The task is to find the share of As replaced by N at which InAs (zinc blende) has an entropy at 298 K of 29.13 J/(K·mol of atoms), within 0.70 J/(K·mol of atoms). The calculations use PET-OMAD-S in UPET. Runs are possible only at 0, 25, 50, 75 and 100 %.

The first run is at 0 % and gives 39.22 J/(K·mol of atoms). At the extreme setting of the first run, the value is too high. This leaves settings on one side only. The search moves to 25 %. It gives 35.47 J/(K·mol of atoms).

By a straight line through the last two results, the target lies at about 67 %. The nearest setting available is 75 %. There the result is 27.73 J/(K·mol of atoms). The runs at 25 % and 75 % bracket the target. The next run is at 50 %, which lies between the two. It gives 31.06 J/(K·mol of atoms). The results for 50 % and 75 % lie on either side of 29.13 J/(K·mol of atoms). These are neighbouring settings. Neither falls within the tolerance. The closer result comes from 75 %: 27.73 J/(K·mol of atoms). A straight line between them would reach 29.13 J/(K·mol of atoms) near 64 %.